# Locating the share of N replaced by C at which HfN (rock salt) attains a target lattice parameter a

At which share of N replaced by C does the lattice parameter a of HfN (rock salt) come to 4.49 Å, within 0.01 Å? This question is addressed by LDA calculations performed with VASP. No settings other than 0, 25, 50, 75 and 100 % were included in the calculations.

At 0 %, the first run returns 4.46 Å. With the extreme setting yielding an insufficient value in the first run, the remaining candidates all lie on a single side. The subsequent calculation at 50 % returns 4.52 Å. The last two runs, joined by a straight line, indicate a setting of about 25 %. The nearest available choice is 25 %, returning 4.49 Å. With 4.49 Å at 25 %, the target is met after three runs.

The runs described above are listed below in the order in which they were carried out.

```
share replaced (%)  a (Å)
0                    4.46
50                   4.52
25                   4.49
```